I have 8 crystals of space group P1 that contain phosphorus to choose from, and I want one with a formation energy of −0.9466 eV/atom within 0.0300 eV/atom. I compute the formation energy for one candidate at a time, with PBE in the unnamed plane-wave code. For each candidate, the volume per atom from earlier calculations is listed below.

| candidate | volume per atom (Å³) |
|---|---|
| Al7Sb3As3P | 25.7 |
| In7Sb3As3P | 31.9 |
| Al2Ga8Sb6As3P | 27.0 |
| Ga7Sb3As3P | 25.7 |
| AlGa4Sb3AsP | 26.6 |
| Al2Ga3InP6 | 21.7 |
| AlIn5SbAs3P2 | 28.4 |
| TiVP4O14 | 13.4 |

Among crystals of space group P1 that contain phosphorus, earlier results show that a larger volume per atom mostly goes with a higher formation energy. I let this guide which candidate to try.

The first candidate is Al2Ga8Sb6As3P, with a formation energy of −0.2311 eV/atom.

Since the result is too high, I moved to Al2Ga3InP6, whose volume per atom is smaller at 21.7 Å³. The result is −0.4587 eV/atom.

The value is above the target. I therefore chose TiVP4O14, with its smaller volume per atom of 13.4 Å³, and got −2.3278 eV/atom.

At this stage I have no further candidate to try. According to my results and the rule behind the search, the volume per atom of the wanted crystal should be between 13.4 Å³ and 21.7 Å³, and none of the untried crystals lies there. The closest I reached was −0.4587 eV/atom, for Al2Ga3InP6.